Finding the pressure that gives SrCaHf2O6 (P4/mmm) a wanted lattice parameter c

Here we search for the pressure that gives SrCaHf2O6 (P4/mmm) a lattice parameter c of 4.08 Å, within 0.01 Å, using PBE in CP2K. Keep in mind that runs can be done at 0, 3, 6 and 12 GPa and nowhere in between.

Start with 0 GPa: the result is 4.11 Å. Because pressure usually shortens the lattice parameters, a value that is too high points to 6 GPa. That run gives 4.06 Å. From the last two runs, a linear estimate puts the target at about 3.6 GPa. At 3 GPa, the nearest available setting, the result is 4.08 Å. That is close enough to 4.08 Å, so we stop.